Biaxial strain in the (001) plane required for a target density in Co2Pt4Ge3 (Amm2)

This search looks for the biaxial strain in the (001) plane that gives Co2Pt4Ge3 (Amm2) a density of 13.992 g/cm³, with a tolerance of 0.008 g/cm³. All runs use PBE in CP2K 2026.2. The available settings are limited to -1, -0.5, 0, +0.5 and +1 %.

The search starts at -1 %, which gives 14.114 g/cm³. It is known that stretching a crystal usually lowers its density. The value so far being too high, -0.5 % was chosen next and gave 14.076 g/cm³. A linear estimate points to roughly +0.61 %, so the next run is at the nearest setting, +0.5 %. It gives 13.996 g/cm³. This is within the tolerance. The search ends after three runs.